**Target volume per atom of BaF2 (fluorite) and the corresponding pressure**

For BaF2 (fluorite), the pressure that brings the volume per atom to 18.5 Å³ within 0.1 Å³ was sought through calculations with PBE+D3(BJ) in GPAW 26.7.0. Runs are restricted to the settings 0, 2, 4, 6 and 8 GPa.

Initially, a value of 20.2 Å³ was obtained at 0 GPa.

Because pressure lowers the volume per atom, a value that is too high indicates on which side the next setting should lie. Accordingly, 4 GPa was tried, with a result of 19.0 Å³.

According to a straight line through the two latest results, the target lies at about 5.7 GPa. At 6 GPa, the nearest possible setting, 18.5 Å³ was obtained.

The search was concluded at 6 GPa, where 18.5 Å³ meets the target, after three runs.